# Finding the strain along [001] under uniaxial stress that gives Si2Ge (I-4m2) a chosen minimum direct gap

We look for the strain along [001] under uniaxial stress at which the minimum direct gap of Si2Ge (I-4m2) reaches 1.069 eV within 0.008 eV, and answer this with GLLB-SC calculations in GPAW. A relaxation with PBE provides the crystal structures used here. The available settings are -2, -1, 0, +1 and +2 %, and no others.

Our first run uses 0 % and returns 1.038 eV. Since the result is too low and one run does not fix the direction, a second run follows at −1 %. It gives 0.864 eV. We reverse direction and run at +2 %, since the last step leads away from the target. This yields 1.090 eV.

Since the results at 0 % and +2 % bracket the target, the next run is at +1 %, between the two. It gives 1.071 eV. The value falls within the tolerance, and the search concludes here. For exactly 1.069 eV, interpolation between the runs suggests about +0.94 %.